## Elastic constant C11 of Ta (bcc) as a function of pressure

The elastic constant C11 of Ta (bcc) was to be brought to 274 GPa, within 3 GPa, by choice of the pressure. The runs used PET-OMAD-S in UPET. Only the settings 0, 4, 8, 12 and 16 GPa were available for the runs.

The run at 0 GPa came first and gave 205 GPa. With the first run already at the end of the available settings and its result too low, only one side was left to search. The run at 8 GPa followed and gave 238 GPa. A straight line through the last two runs reached the target at about 16.7 GPa. The nearest setting available, 16 GPa, gave 273 GPa. With this the target was reached within the tolerance. The search took three runs in total.